## Protocol: the biaxial strain in the (001) plane needed for a target volume per atom of AlGaIn4As6 (Cm)

Using UPET 0.3.1 with PET-MAD-S 1.6+D3(BJ), I determine at which biaxial strain in the (001) plane the volume per atom of AlGaIn4As6 (Cm) is 26.31 Å³, to within 0.06 Å³. The protocol allows runs at -1.6, -0.8, 0, +0.8 and +1.6 % and at no other settings.

The first run, at +1.6 %, gives 26.63 Å³.

So far the value is too high. It is known that stretching a crystal usually gives it more volume. I therefore choose 0 % as the next setting and obtain 26.06 Å³.

I estimate the target at about +0.70 % with a straight line through the previous two runs. Running at +0.8 %, the nearest setting, I obtain 26.34 Å³.

With this the target is met, and I close the search after three runs.